Target: a density of 10.162 g/cm³, within 0.100 g/cm³, among 9 crystals that contain tantalum. Candidates were calculated one by one with PBEsol in the unnamed plane-wave code. The table lists the known mean atomic mass of every candidate.

```
candidate,structure,mean atomic mass (u)
TaCrN2,Cm,65.24
Y2TaNbO8,P1,48.30
TaNb3O8,Cmmm,48.97
TaInN2,P3m1,80.95
TaNbCo3Cu3,P-6m2,80.16
TaNb5O15,P1,42.16
ZrTaC2,P4/mmm,74.05
TaNb6,I4/mmm,105.48
TaAlO4,Pc,45.32
```

Earlier results for crystals that contain tantalum suggest that the density is mostly higher where the mean atomic mass is higher, and the search uses this as a guide.

The first candidate is TaNbCo3Cu3, with a density of 10.918 g/cm³. The value is too high, so the next candidate, ZrTaC2, has a lower mean atomic mass (74.05 u). It yields 10.486 g/cm³. A linear estimate from the last two points suggests a mean atomic mass near 69.47 u. The closest remaining candidate is TaCrN2, at 65.24 u, giving 9.902 g/cm³. The closest result was 9.902 g/cm³, obtained for TaCrN2. That is not close enough, as the results and the guiding rule indicate a mean atomic mass between 65.24 u and 74.05 u, and no candidate left untried lies in that range. The search therefore closes without a result.